One candidate at a time, SevenNet-l3i5 calculations in SevenNet give the Debye temperature of 13 crystals of space group Pmm2, until one reaches 455 K within 10 K. The mean atomic mass of each candidate is already known and is listed below.

| candidate | mean atomic mass (u) |
|---|---|
| AlIn5Sb2As4 | 95 |
| TaMoC2 | 75 |
| TaNb3As2P2 | 84 |
| MnCoNi3Pd3 | 76 |
| CrMoC2 | 43 |
| Mg3Cd3Cu2O8 | 42 |
| ZnHgTeSe | 118 |
| Ba2SrZr3O9 | 52 |
| Ta5NbHgSn | 165 |
| CoNiCuPd | 72 |
| Ti2VWSi4 | 55 |
| Sr2ZrSnO6 | 48 |
| In3SbAsP | 95 |

Earlier results for crystals of space group Pmm2 show that those with a higher mean atomic mass mostly have a lower Debye temperature. The search uses this to choose the next candidate. For Ti2VWSi4, the first candidate, the result is 426 K. To raise the result, the search moves to a lower mean atomic mass, choosing Sr2ZrSnO6 (48 u). Its result is 462 K. That is within the tolerance, which ends the search with this crystal.